At which pressure does the net spin moment per atom of SrZrFe4 (F-43m) reach 1.11 μB, within 0.01 μB? We answer this with a series of revPBE calculations in GPAW 26.7.0. All structures had previously been relaxed with PBE, a different method from the one used for the properties. Only the settings 0, 4, 8, 12 and 16 GPa were available for the calculations, and any answer must be drawn from them.

The first run, at 0 GPa, gives 1.18 μB.

With the first run at a limit of the range and its value too high, the search could move in one direction only. It turned next to 4 GPa, and the result was 1.11 μB. The value is therefore acceptable, and the search concludes after two runs in total.